The question was at which volume per atom the pressure of InAs (zinc blende) comes to 0.2 GPa, within 0.3 GPa. I answered it by calculations with BLYP in VASP 6.6.1. Runs are possible only at the following settings: 27.489, 27.653, 31.502, 32.132 and 32.762 Å³.

The calculation at 32.132 Å³, the first of the series, gave -0.7 GPa. With the result too low, I relied on the fact that a smaller volume means a higher pressure. That points towards 31.502 Å³, which gave 0.1 GPa. With this result the target is met within the tolerance, after two runs.